# Which of the crystals with the rock-salt structure has the mean nearest-neighbour distance we want?

Among 12 crystals with the rock-salt structure, the aim is one with a mean nearest-neighbour distance of 2.58 Å, give or take 0.03 Å. The mean nearest-neighbour distance is calculated with SevenNet-l3i5 in SevenNet for one candidate after another.

The table below lists the mean atomic mass of each candidate, known beforehand.

| candidate | mean atomic mass (u) |
|---|---|
| InAs | 95 |
| YS | 60 |
| CrN | 33 |
| ScP | 38 |
| SrO | 52 |
| SrS | 60 |
| ZrSi | 60 |
| BaS | 85 |
| GdAs | 116 |
| AgBr | 94 |
| HfN | 96 |
| TiC | 30 |

Earlier results for crystals with the rock-salt structure show that those with a higher mean atomic mass mostly have a larger mean nearest-neighbour distance as well, which helps guide the choice. First up is InAs, with a result of 2.88 Å. Above the target, then. Next in line is YS, chosen for its lower mean atomic mass of 60 u, and it gives 2.77 Å. Since the value is above the target, SrO follows, its mean atomic mass of 52 u being lower. It returns 2.60 Å. This crystal fits, and the search ends here.